For 12 crystals of space group P4/mmm, the question is which one reaches a density of 14.64 g/cm³ within 0.40 g/cm³. One candidate after another is calculated with WC, using GPAW.

For all candidates, the mean atomic mass is known already, as listed here.

| candidate | mean atomic mass (u) |
|---|---|
| BaZrAl2O6 | 37.9 |
| Ga2SbP | 73.0 |
| FeNiAu2 | 127.1 |
| TaMoC2 | 75.2 |
| Mg2ZnCdO4 | 36.3 |
| FePt | 125.5 |
| TaVC2 | 64.0 |
| LuGa5Co | 83.2 |
| NbMoC2 | 53.2 |
| Ba2ZrSnO6 | 58.1 |
| Co2RuMo | 78.7 |
| SnPbTe2 | 145.3 |

Earlier results for crystals of space group P4/mmm show that those with a higher mean atomic mass mostly have a higher density, and this guides the choice.

1. As a starting point, Mg2ZnCdO4 is calculated, giving a density of 5.67 g/cm³.
2. Too low a result leads to FeNiAu2, a candidate with a higher mean atomic mass (127.1 u). The calculation gives 14.75 g/cm³.

In total two runs were needed to find the crystal that was looked for.